The question is which of 14 crystals that contain nitrogen has a Young's modulus of 390.3 GPa, within 10.0 GPa. The Young's modulus is calculated for one candidate at a time with PBE in the unnamed code.

The table below lists the formation energy for each candidate, taken from earlier calculations.

\begin{tabular}{lr}
\hline
candidate & formation energy (eV/atom) \\
\hline
GeSn2N4 (I-42d) & 0.272 \\
BN (wurtzite) & -1.157 \\
Ta2NbCN2 (Pm) & -0.873 \\
Y2Sc3In3N8 (Pmm2) & -0.957 \\
Sc3Al2N5 (C2/m) & -1.503 \\
Sc4Al3InN8 (C2/m) & -1.258 \\
Al2Ga3InN6 (Cm) & -0.616 \\
Sc4InN5 (R-3m) & -1.431 \\
Si5GeN8 (Pm) & -0.873 \\
Zr4C3N (Pm-3m) & -1.168 \\
Al2B2AsPN2 (P3m1) & -0.633 \\
Zr4CN3 (Pm-3m) & -1.561 \\
Ge2SnN4 (Cc) & 0.211 \\
Al2PN (P-4m2) & -0.713 \\
\hline
\end{tabular}

The choice of candidates is guided by earlier results for crystals that contain nitrogen, in which a higher formation energy has mostly gone together with a lower Young's modulus. The search begins with Sc4InN5, for which the Young's modulus is 315.6 GPa. The value falls short, so the next choice is Zr4CN3, whose formation energy of -1.561 eV/atom is lower. Its result is 387.0 GPa. This is the crystal we were looking for, so the search stops here.